## Determination of the biaxial strain in the (001) plane at which SiSn3O8 (Immm) attains a prescribed band gap

For SiSn3O8 (Immm), the biaxial strain in the (001) plane is sought at which a band gap of 3.11 eV is obtained, with a tolerance of 0.02 eV. All runs were carried out with HSE06@PBE in GPAW 26.7.0. All calculations were performed on structures previously relaxed with PBEsol. The settings accessible to the calculations are restricted to 0, +0.75, +1.5 and +2.25 %.

The initial run is performed at 0 % and gives 3.27 eV. A value that was too high was obtained at the extreme setting used first, so that only one side of the range was left to be searched. The calculation with +0.75 % gave 3.12 eV. The target value, 3.11 eV, is thus reached within the tolerance, and the search was stopped.